## Screening crystals that contain germanium by effective electron mass

We search 10 crystals that contain germanium for an effective electron mass of 0.518 mₑ, with a tolerance of 0.020 mₑ. Candidates are calculated one by one using PBE in CP2K 2026.2.

Known values of the band gap from earlier calculations are given for all candidates in the table below.

\begin{tabular}{lrr}
\hline
candidate & structure & band gap (eV) \\
\hline
Si11Ge5 & Pm & 0.457 \\
Li2Sc2SiGe3O12 & P1 & 3.820 \\
HfGeO4 & Pmn2\_1 & 1.738 \\
Si3Ge7 & Imm2 & 0.348 \\
Li2Ga2SiGe3O12 & P1 & 3.000 \\
MgGeC2N4 & C2/m & 1.038 \\
HfGeSn2N4 & Cm & 1.332 \\
Ge3SnF8 & C2 & 3.804 \\
HfGePb2N4 & Cm & 1.803 \\
Hf5GeN8 & I-4 & 1.798 \\
\hline
\end{tabular}

Earlier results for crystals that contain germanium suggest a rule. Those with a larger band gap mostly show a larger effective electron mass, and this steers the choice.

The first candidate is Li2Sc2SiGe3O12. Its effective electron mass comes out as 0.589 mₑ. The value is too high. Ge3SnF8, with a smaller band gap of 3.804 eV, comes next and gives 0.952 mₑ. With Ge3SnF8 the result got worse, contrary to the rule of thumb. This shows that the band gap is only a rough guide. We continue. Since the value is above the target, the next choice is HfGeSn2N4, whose band gap is smaller at 1.332 eV. The result is 0.525 mₑ. This crystal meets the target of 0.518 mₑ, and the search stops here.